The search covers 9 crystals of space group Fm-3m. The target is a minimum direct gap of 1.452 eV with a tolerance of 0.090 eV, and each candidate is calculated singly with TPSS in VASP. The atomic positions and cell shapes had been optimised with PBEsol in advance.

The candidates and their known mean atomic masses are listed below.

```
candidate	mean atomic mass (u)
Ba2HfTiO6	59.7
Ti2SnPbO6	51.8
Cs3GaCl6	68.1
La2TiCdO6	53.4
LaScAl2O6	33.4
ScPb2BiO6	76.4
Ba2TaAlO6	57.9
Sr2VAlO6	34.9
Sr2YVO6	41.1
```

Earlier work on crystals of space group Fm-3m links the mean atomic mass to the minimum direct gap. Where the mean atomic mass is higher, the minimum direct gap is mostly larger as well. This guides the selection. ScPb2BiO6 is calculated first. The result is 2.171 eV. This result is too high. A crystal with a lower mean atomic mass is taken next. This is Cs3GaCl6, with a mean atomic mass of 68.1 u, and it gives 4.131 eV. For Cs3GaCl6, the value moved the wrong way. The mean atomic mass alone does not determine the result. Further candidates are examined. Since the result is too high, a candidate with a lower mean atomic mass is chosen. Sr2VAlO6 has a mean atomic mass of 34.9 u and gives 1.421 eV. This crystal is therefore the one sought, and the search ends.